This search covers 14 crystals of space group Cmmm that contain silicon. The goal is a density of 7.673 g/cm³ within 0.100 g/cm³, and candidates are calculated one after another using MACE-MPA-0 in MACE 0.3.16.

The candidates and their known mean atomic mass are listed below.

<table>
<tr><th>candidate</th><th>mean atomic mass (u)</th></tr>
<tr><td>CoPdIr2Si8</td><td>65</td></tr>
<tr><td>ZrNbNi4Si4</td><td>53</td></tr>
<tr><td>HfNbCo4Si4</td><td>62</td></tr>
<tr><td>CeNi4Si</td><td>67</td></tr>
<tr><td>TiVSi2</td><td>39</td></tr>
<tr><td>CoNi4Si5</td><td>43</td></tr>
<tr><td>Hf3TiSi4</td><td>87</td></tr>
<tr><td>Zr2TiSiO8</td><td>32</td></tr>
<tr><td>CoPt3Si8</td><td>72</td></tr>
<tr><td>SiTeO4</td><td>37</td></tr>
<tr><td>VWSi4</td><td>58</td></tr>
<tr><td>TaWSi4</td><td>80</td></tr>
<tr><td>HfSi2SnO8</td><td>40</td></tr>
<tr><td>NbWSi4</td><td>65</td></tr>
</table>

Among crystals of space group Cmmm that contain silicon, a higher mean atomic mass has mostly gone with a higher density in earlier results, and this guides which candidate to try next. We start with TiVSi2. It gives 4.712 g/cm³. To bring the value up toward the target, we try a higher mean atomic mass. CoPt3Si8, at 72 u, gives 7.739 g/cm³. That meets the requirement, and this crystal is the one the search was after. The search took two runs.